Adjusting pressure to reach a set minimum direct gap for CsPbBr2Cl (P4/mmm)

This report covers a search for the pressure that gives CsPbBr2Cl (P4/mmm) a minimum direct gap of 2.423 eV within 0.020 eV, based on HSE06 calculations in VASP 6.6.1. The geometries were taken from a previous relaxation with PBE. Calculations are restricted to the settings 0, 0.5, 1, 1.5 and 2 GPa.

Run 1 at 0 GPa: 2.564 eV.

Setting 1 GPa was chosen next. The first run, at the end of the available range, had given a value above the target, which leaves only settings on one side. The run with 1 GPa gives 2.384 eV.

The results at 0 GPa and 1 GPa bracket the target. A run at 0.5 GPa, between them, yields 2.473 eV.

Outcome: no setting found. The results for the neighbouring settings 0.5 GPa and 1 GPa enclose the target, 2.423 eV, but each lies outside the tolerance. Of the two, 1 GPa comes closest with 2.384 eV, and interpolating linearly gives the target at roughly 0.78 GPa.